**Which pressure gives TiAl2PbO6 (P4/mmm) the right volume per atom**

At which pressure does TiAl2PbO6 (P4/mmm) reach a volume per atom of 10.002 Å³, within 0.020 Å³? We answer that by running SevenNet-l3i5 calculations in SevenNet 0.13.0. Keep in mind that the choices are 0, 2.5, 5 and 10 GPa. We can't do a run at any other setting.

Starting at 0 GPa, we get 10.111 Å³. So far the result is too high. The physics helps here: pressure lowers the volume per atom. Following that, we pick 2.5 GPa, which comes out at 9.991 Å³. So we're within the tolerance, and that ends the search.